We want the pressure at which InP (zinc blende) has an elastic constant C11 of 108 GPa, to within 2 GPa. The runs use PBEsol in VASP. The available settings are 0, 2, 4 and 6 GPa. There are no runs at any other setting.

At 0 GPa, the result is 95 GPa. We started at one end of the settings and landed too low. So the search continues on the only side left, with 4 GPa, giving 111 GPa.

Between 0 GPa and 4 GPa the result crosses the target. So 2 GPa next, giving 103 GPa. The results for 2 GPa and 4 GPa, two neighbouring settings, lie on either side of 108 GPa. Neither is within the tolerance. Closest is 4 GPa, at 111 GPa. Joining the two results with a straight line, the target is reached at about 3.2 GPa.